This entry records a search for the share of As replaced by P at which AlGa3SbAs3 (Cm) attains a density of 4.766 g/cm³ to within 0.040 g/cm³, using PET-OMAD-S in UPET. Calculations for this entry are available only at 0, 33.3, 66.7, 83.3 and 100 %.

The first run, at 83.3 %, gives 4.384 g/cm³. That falls short of the target, but one run alone does not reveal the direction to take. A second run at 100 % yields 4.244 g/cm³. A linear estimate from the last two results puts the target near 38 %, so the next run is at 33.3 %, the closest setting available, and gives 4.776 g/cm³. This meets the target of 4.766 g/cm³ within the tolerance, and the search is complete.